At which strain along [0001] under uniaxial stress does the Fermi velocity of AlAg (WC type) reach 9.921 ×10⁵ m/s, within 0.003 ×10⁵ m/s? Calculations with PBE in Quantum ESPRESSO 7.5 are used to find out. The available settings are limited to 0, +0.8, +1.6 and +2.4 %.

First up is +1.6 %, giving 9.865 ×10⁵ m/s.

That is below the target, and a single run does not show which way to move, so a second run is made at 0 %. It gives 9.920 ×10⁵ m/s. Close enough to 9.921 ×10⁵ m/s, so no further runs are needed.